Locating a crystal with a chosen bulk modulus among crystals of three elements

This protocol describes a search through 8 crystals of three elements for a bulk modulus of 50.14 GPa, within 1.00 GPa. The candidates are calculated one by one with GPAW at the PBE+D3 level.

The table below lists the formation energy of each candidate, known from earlier calculations.

| candidate | structure | formation energy (eV/atom) |
|---|---|---|
| Ga4Te3S | P3m1 | −0.41 |
| GeSeS | P3m1 | −0.21 |
| Ga3InAs4 | P-43m | −0.32 |
| In2SbP | P-4m2 | −0.15 |
| Al4Se3S | P3m1 | −0.76 |
| Rb2KBi | F-43m | −0.37 |
| GaInAs2 | P-4m2 | −0.29 |
| SiGeSn2 | P-4m2 | 0.09 |

For crystals of three elements, earlier results indicate that the bulk modulus is mostly higher when the formation energy is higher. The next candidate is chosen with this in mind.

Run 1: GeSeS, which gives 35.42 GPa.

The value falls short of the target. A candidate with a higher formation energy is SiGeSn2 (0.09 eV/atom), and its result is 52.16 GPa.

We are above the target and go to a lower formation energy: the calculation for In2SbP, with a formation energy of −0.15 eV/atom, yields 50.36 GPa.

That meets the target of 50.14 GPa, so the search stops with this crystal.